We searched for the pressure that brings the maximum zone-centre phonon frequency without LO shift of NbAu2 (P6/mmm) to 185 cm⁻¹ within 1 cm⁻¹, using r2SCAN in the unnamed code. No setting other than 0, 4, 8 and 12 GPa can be run.

First result: 170 cm⁻¹, at 0 GPa. Since the first run was already at an end of the range and came out too low, all remaining settings lie on one side. 8 GPa is next and gives 185 cm⁻¹. That matches 185 cm⁻¹ within tolerance, so the search stops here, after two runs.